12 crystals of space group I4/mmm are candidates. Target elastic constant C12: 311.80 GPa, within 10.00 GPa. Each is calculated in turn with SevenNet-l3i5 in SevenNet.

Formation energy for each candidate, from earlier calculations:

| candidate | formation energy (eV/atom) |
|---|---|
| AlNi2Se2 | -0.0950 |
| CoCu2 | 0.0999 |
| AlIr7 | -0.2251 |
| TiTa2V2C5 | -0.5863 |
| Na2CuO2 | -1.0609 |
| FeCo2Ni | -0.0568 |
| Cs2CdF4 | -2.5720 |
| Na4MnTe2Cl2 | -1.0531 |
| NbGe2 | -0.1696 |
| Ta3NbAl4 | -0.2979 |
| Na2PbO2 | -0.9657 |
| TiH2 | -0.4897 |

The choice is guided by earlier results for crystals of space group I4/mmm: where the formation energy is higher, the elastic constant C12 is mostly higher. Beginning with TiTa2V2C5, the result is 262.04 GPa. The result is too low, so AlIr7 follows, its formation energy higher at -0.2251 eV/atom. Result 310.66 GPa. This crystal meets the target of 311.80 GPa within tolerance. Search ends.